Matching a wanted band gap within crystals of space group R3

This search runs through 13 crystals of space group R3 one by one. It stops at a band gap of 4.4 eV, within 0.2 eV. All calculations use HSE06 in VASP 6.6.1. Before these calculations, each structure was relaxed with r2SCAN. The mean atomic mass of all candidates is already at hand:

| candidate | mean atomic mass (u) |
|---|---|
| ScAl2GaS6 | 36.10 |
| AlB5N6 | 13.76 |
| Hf2InCuO6 | 63.13 |
| Cd2Ge2I3N3 | 79.28 |
| Sc2GaInO6 | 37.04 |
| CaMgSn2O6 | 39.78 |
| VIn3O6 | 49.14 |
| Co3PtSi4 | 60.53 |
| PdPt3Te3Se5 | 122.44 |
| LiTa2AgS6 | 66.91 |
| Li2SbAsO6 | 30.66 |
| Mg2TiSiO6 | 22.06 |
| Ge4P7N | 43.45 |

Earlier results cover crystals of space group R3. In these, the band gap is mostly smaller where the mean atomic mass is higher. The search uses this as a guide. Candidate one is PdPt3Te3Se5. Result: 0.0 eV. The result falls short of the target. So the search moves to a lower mean atomic mass, picking LiTa2AgS6 (66.91 u). The result is 1.5 eV. The value lies below the target. A candidate with a lower mean atomic mass is needed. Li2SbAsO6, at 30.66 u, gives 5.2 eV. A straight line through the last two results points to a mean atomic mass of roughly 38.50 u. Among those left, CaMgSn2O6 is nearest with 39.78 u. Its result is 4.5 eV. This is the crystal that was looked for. The search took four runs.